In this part I wanted to find out at which biaxial strain in the (001) plane the minimum optical phonon frequency of ZrNbCN (P4/mmm) reaches 196.1 cm⁻¹, within 0.9 cm⁻¹. To answer this I ran calculations with PBEsol in VASP 6.6.1. I could only run the calculations at 0, +1.2, +2.4 and +3.6 %.

At 0 %, where I began, the value came out as 200.7 cm⁻¹. I began with the extreme setting, but the value it gave was too high. All remaining settings lay on one side of it. With +1.2 % I obtained 196.3 cm⁻¹. The result is within the tolerance, which ended the search after two runs.